Finding the biaxial strain in the (10-10) plane that gives MgCd2S3 (P6_3mc) a chosen mean nearest-neighbour distance

The question: at which biaxial strain in the (10-10) plane does the mean nearest-neighbour distance of MgCd2S3 (P6_3mc) reach 2.5105 Å, within 0.0010 Å? Calculations with PET-MAD-S 1.6 in UPET answer it. Only the settings -1, 0, +1 and +2 % are open to us.

The search starts at 0 %, which gives 2.4972 Å. At this point the value is too low. A known fact helps here: stretching a crystal usually moves its atoms apart. It points the search toward +1 %. The value for +1 % is 2.5039 Å. Fitting a straight line to the last two runs gives about +2.0 %. So the next run is at +2 %. It gives 2.5107 Å. The result is close enough to 2.5105 Å. The search is complete after three runs.